# Finding the strain along [100] under uniaxial stress that gives CrI2 (P2_1) the wanted mean nearest-neighbour distance

For CrI2 (P2_1) I looked for the strain along [100] under uniaxial stress that gives a mean nearest-neighbour distance of 2.7580 Å, accepting a deviation of up to 0.0020 Å. The calculations were done with SevenNet-l3i5+D3(BJ) in SevenNet 0.13.0. Only the following settings can be run: -3, -2, -1 and 0 %.

A first calculation at 0 % yields 2.7832 Å. It is known that stretching a crystal usually moves its atoms apart. The value I have is too high, so I stepped to −1 % on the appropriate side and obtained 2.7692 Å.

A linear estimate from the last two points puts the target near −1.8 %. I ran the closest setting, −2 %, and got 2.7584 Å. That is within tolerance, so I stopped there.